### Screening crystals that contain nitrogen by elastic constant C11

We want to find, among 11 crystals that contain nitrogen, one with an elastic constant C11 of 189 GPa give or take 10 GPa. Each candidate is calculated in turn using VASP with PBEsol.

Each candidate's formation energy is known from previous calculations and is listed below.

| candidate | formation energy (eV/atom) |
|---|---|
| SrTaNO2 (P4mm) | −2.47 |
| ZrTiN2 (R-3m) | −1.91 |
| CaCN2 (R-3m) | −0.96 |
| Zr3Ge3N8 (R-3m) | −0.71 |
| LiAgSnN2 (P-4m2) | 0.23 |
| AlGa3In2N6 (P31m) | −0.54 |
| HfSi5N8 (F-43m) | −1.12 |
| ZrHfN2 (R-3m) | −1.98 |
| TiTa3N2 (P3m1) | −1.11 |
| Al2GaP2N (I-4m2) | −0.61 |
| GaIn3N4 (P-4m2) | −0.14 |

Among crystals that contain nitrogen, a higher formation energy has mostly gone with a lower elastic constant C11 in earlier results, and the search uses this to choose candidates. Our first calculation is for AlGa3In2N6, with a result of 292 GPa. Above target. Going to a higher formation energy, we calculate LiAgSnN2 (0.23 eV/atom) and get 187 GPa. The result lies within the tolerance, which makes this crystal the answer.